### On the biaxial strain in the (001) plane required for a prescribed mean nearest-neighbour distance of Hf2Ti3C2N3 (Imm2)

Using VASP 6.6.1 at the r2SCAN level, we search for the biaxial strain in the (001) plane at which the mean nearest-neighbour distance of Hf2Ti3C2N3 (Imm2) equals 2.1683 Å within 0.0020 Å. Calculations could be carried out only at -1, 0, +1 and +2 %.

The search starts at +1 % and returns 2.1783 Å.

The value obtained so far is too high. Since stretching a crystal usually moves its atoms apart, the next run used −1 %, which gave 2.1553 Å.

From a linear estimate through the last two points, the target is expected near +0.1 %. We therefore run at 0 %, the closest available setting, and obtain 2.1678 Å.

With this result inside the tolerance, the search is complete after three runs in total.

For reference, the complete sequence of runs is given in the following table.

| strain (%) | mean nearest-neighbour distance (Å) |
|---|---|
| 1 | 2.1783 |
| −1 | 2.1553 |
| 0 | 2.1678 |